### Target band gap for BAs (zinc blende): search over shear strain between [001] and [110]

For BAs (zinc blende), the shear strain between [001] and [110] giving a band gap of 1.194 eV within 0.009 eV is located by calculations with GFN1-xTB in tblite. Calculations are available only at the following settings: 0, +1.12, +2.25 and +3.38 %.

The first run, at 0 %, gives 1.251 eV. The first run used the extreme setting at one end of the available range, and its value was already too high. Only settings on one side of it could therefore bring the value down, and the next run used +1.12 %, which gave 1.200 eV. This meets the target within the tolerance. In total, two runs were needed.